# Selecting a crystal with a target ionisation energy from films with (110) faces

Among 9 films with (110) faces, the aim was to find one with an ionisation energy of 6.205 eV within 0.100 eV. The ionisation energy was calculated for one candidate at a time with r2SCAN in the unnamed plane-wave code. The table below gives the band gap for each candidate, as obtained in previous calculations.

| candidate | crystal structure | film | band gap (eV) |
|---|---|---|---|
| Mg2As2O7(110) | C2/m | 15.5 Å | 4.3 |
| Pb2SeS(110) | P4mm | 18.4 Å | 1.3 |
| ThGeO4(110) | I4_1/amd | 12.8 Å | 4.2 |
| SrF2(110) | fluorite | 10.2 Å | 6.3 |
| AlAgSe2(110) | I-42d | 6.4 Å | 1.9 |
| TiNiGe(110) | half-Heusler | 11.9 Å | 0.3 |
| Mg5Zn5Te6S4(110) | – | 11 Å, S at the surface | 2.1 |
| CdGeAs2(110) | I-42d | 8.4 Å | 0.8 |
| SnPbO3(110) | Cmcm | 12.4 Å | 2.2 |

Earlier results for films with (110) faces had shown a tendency for those with a larger band gap to have a higher ionisation energy as well, and the search made use of this.

Starting with Mg5Zn5Te6S4(110), we obtained 5.579 eV. The next candidate, SnPbO3(110), was chosen for its larger band gap of 2.2 eV, because the previous value was too low. It gave 5.607 eV. As the last result was too low, the search moved to a larger band gap and took ThGeO4(110) (4.2 eV), giving 7.333 eV. The search ended without a match. From the results obtained and the rule that guided the search, the band gap of the wanted crystal was expected to lie between 2.2 eV and 4.2 eV, but none of the untried candidates fell in that range. The closest result was that of SnPbO3(110), at 5.607 eV.